## Tuning the lattice parameter a of ZnAg2SnS4 (I-4) by pressure

Objective: find the pressure at which the lattice parameter a of ZnAg2SnS4 (I-4) reaches 5.675 Å within 0.007 Å. Each run is a PBEsol calculation in the unnamed plane-wave code. Runs are available only at the following settings: 0, 2, 4 and 8 GPa.

First run: setting 0 GPa, result 5.716 Å. The current result is too high. It is known that pressure usually shortens the lattice parameters. Accordingly, 2 GPa is chosen next. Result: 5.670 Å.

The tolerance is met. No further runs are made. Between the calculated points, 5.675 Å would be reached near 1.78 GPa, as obtained by interpolation.